## Which of the crystals that contain hafnium has the formation energy we need

Out of 13 crystals that contain hafnium, we want the one with a formation energy of -0.605 eV/atom within 0.100 eV/atom. The formation energy comes from revPBE calculations in SIESTA, done candidate by candidate. Earlier calculations give the mean nearest-neighbour distance for each candidate, as listed below.

```
candidate	mean nearest-neighbour distance (Å)
Sr2ZrHfN4 (C2/m)	2.3771
Ca2HfSnO6 (Fm-3m)	2.2274
ZrHfN2F2 (P-4m2)	2.2556
HfTiW2O8 (Cmm2)	1.9995
HfTi2Pb3O9 (Cmmm)	2.1320
Zr4HfN5 (I4/m)	2.2846
ZrHfO4 (P-4m2)	2.0788
Hf2ZnPt (P4mm)	2.8156
Hf3N4 (Fd-3m)	2.1287
Hf3SiO8 (Immm)	1.9404
HfAu2 (I4/mmm)	2.9282
HfGeO4 (F-43m)	1.8038
ZrHfN2 (P-3m1)	2.2935
```

Earlier results for crystals that contain hafnium show that those with a larger mean nearest-neighbour distance mostly have a higher formation energy. We use this to guide the choice among the candidates.

First up is Ca2HfSnO6, with a result of -2.555 eV/atom. To bring the value up we choose a larger mean nearest-neighbour distance: HfAu2 has 2.9282 Å and gives -0.528 eV/atom. That meets the target of -0.605 eV/atom within the tolerance, and the search stops here.